### Reaching a set minimum direct gap in SiC (zinc blende) by varying the thickness of a hydrogen-capped film with (110) faces

The question is which thickness of a hydrogen-capped film with (110) faces gives SiC (zinc blende) a minimum direct gap of 3.4 eV, to within 0.1 eV. I answered it with HSE06@PBE calculations in GPAW 26.7.0. Geometries come from an earlier relaxation with PBE. Runs are only available at 6.2, 9.3, 12.4 and 15.5 Å.

The first run, at 9.3 Å, gives 3.0 eV.

Too low. With one point the direction is unclear, so a second run at 6.2 Å gives 3.4 eV. That is close enough, so the search stops after two runs.